At which pressure does the elastic constant C12 of BAs (zinc blende) reach 76.9 GPa, within 2.0 GPa? We answer this with PBE calculations in VASP. The choice is limited to 0, 3, 6, 9 and 12 GPa. A run at a setting in between is not possible.

Our first calculation is at 0 GPa. It yields 64.7 GPa. We started at an extreme setting. The value there is too low. This leaves settings on one side only. Next comes 6 GPa, with a result of 86.6 GPa. A linear estimate puts the target at about 3.3 GPa. We choose the nearest setting, 3 GPa. The run gives 75.7 GPa. The result lies within the tolerance of the target value. We stop.